At which biaxial strain in the (100) plane does the minimum direct gap of AlCuSe2 (I-42d) come to 1.011 eV, to within 0.007 eV? Calculations with optB86b-vdW in VASP are used to answer this. The structural parameters on which these values rest were obtained in an earlier relaxation with r2SCAN. Calculations are available only at the following settings: -2, -1, 0, +1 and +2 %.

At 0 %, the initial calculation yields 1.024 eV. This is above the target. Since a single run does not show which direction to take, a second run is made at +2 %. It gives 0.953 eV. Since the target falls between the values obtained at 0 % and +2 %, an intermediate setting, +1 %, is tried next. The result is 0.989 eV. No available setting meets the tolerance. The target of 1.011 eV lies between the results for the neighbouring settings 0 % and +1 %, but neither is close enough. The closer of the two is 0 %, with 1.024 eV. Linear interpolation between the two results reaches the target at about +0.4 %.

The following table records every run discussed here, in the sequence of execution.

```
strain (%)  minimum direct gap (eV)
0                             1.024
2                             0.953
1                             0.989
```